The aim is to find the biaxial strain in the (001) plane at which the electron mean free path at 300 K of ScAs (rock salt) reaches 27.03 nm, within 0.20 nm. This is determined with PBEsol calculations in the unnamed code. Runs are available at -2, -1, 0, +1 and +2 % and at no intermediate or further settings.

At 0 %, the first calculation gives 27.73 nm. This is too high. Since one run does not show which direction to go, a second run is made at −1 %. It gives 28.53 nm. From the last two runs, a linear estimate gives roughly +0.9 %. The next run is therefore at +1 %, the nearest possible setting, and gives 26.64 nm. Neither 0 % nor +1 % gives a result within the tolerance, although 27.03 nm lies between the two, and no setting lies between them. Of the two, +1 % is closer, with 26.64 nm. A linear estimate puts the target at about +0.6 %.